The aim is to locate the pressure for which Se2C (Pa-3) has a lattice parameter a of 6.44 Å, accurate to 0.03 Å, and unnamed-code calculations at the rVV10 level serve this purpose. Only the settings 0, 1.5, 3 and 6 GPa are accessible to the calculations, which restricts the comparison to these points.

The opening run is made at 0 GPa and returns 7.03 Å. The result so far was too high, and since pressure usually shortens the lattice parameters, the next run used 3 GPa, which gave 6.63 Å.

The last step went in the right direction but not far enough, so the next run is made further on, at 6 GPa, giving 6.43 Å. As this result falls within the tolerance around the target of 6.44 Å, the search stopped at this point. An interpolation between the runs places the exact value of 6.44 Å at about 5.85 GPa.